The minimum direct gap of PbO (P4/nmm) depends on the number of layers. Runs with LDA (VWN) in FLEUR MaX-R8.1 are used to find where it comes to 1.87 eV, within 0.04 eV. The geometries are those obtained by relaxing each crystal with rev-vdW-DF2. Runs can only be done at 1, 2, 3 and 5 layers. Nothing in between is available.

The first run, at 1 layer, gives 2.59 eV.

With the first run at an extreme setting giving too high a value, there was only one way to go, and 3 layers was run next, giving 1.97 eV.

The value moved toward the target without reaching it. Going further, to 5 layers, gives 1.87 eV.

This meets the tolerance, which ends the search after three runs.